The aim is to find the pressure at which AlSb (zinc blende) attains a volume per atom of 27.54 Å³ (tolerance 0.10 Å³). Calculations with LDA in SIESTA are used to answer this. The admissible settings are limited to 0, 1.5, 3 and 4.5 GPa.

The run at 0 GPa returns 28.84 Å³.

At this stage the result is too high. It is known that pressure lowers the volume per atom. The search therefore moves to 1.5 GPa, where the value is 28.12 Å³.

On a linear estimate from the last two runs, about 2.7 GPa is required. The run at 3 GPa, closest to this, gives 27.50 Å³.

This lies within the tolerance, and the search ends here.